The question for GaAl3N4 (P3m1) is at which pressure its mean nearest-neighbour distance reaches 1.9041 Å, within 0.0007 Å. We are answering it with PBE calculations in VASP 6.6.1. The available settings are 0, 1.5, 3 and 4.5 GPa, and nothing in between can be run.

First up is the run at 1.5 GPa, which gives 1.9091 Å. Our current value is too high, and pressure usually brings the atoms closer together. That tells us which side to search, so the next setting was 4.5 GPa, giving 1.8998 Å.

A straight line through the last two runs reaches the target at about 3.1 GPa. The nearest setting we can use is 3 GPa, which gives 1.9044 Å. This meets the target of 1.9041 Å within the tolerance, and the search is finished.

The table below lists every run described above, in the order in which it was done.

| pressure (GPa) | mean nearest-neighbour distance (Å) |
|---|---|
| 1.5 | 1.9091 |
| 4.5 | 1.8998 |
| 3 | 1.9044 |